Setting the density of Al3CuPt (P3m1) by varying the biaxial strain in the (0001) plane

We seek the biaxial strain in the (0001) plane at which Al3CuPt (P3m1) has a density of 6.928 g/cm³. A deviation of 0.020 g/cm³ is accepted. The density is calculated with PBE, using VASP. Runs are possible at -1, 0, +1 and +2 %, and at no other setting.

The first setting is 0 %. It gives 7.142 g/cm³. The current value is too high. We recall that stretching a crystal usually lowers its density. This points to +2 % as the next setting, and the calculation gives 6.918 g/cm³. This is within the tolerance. No further run is needed. By interpolation, the setting for exactly 6.928 g/cm³ is about +1.91 %.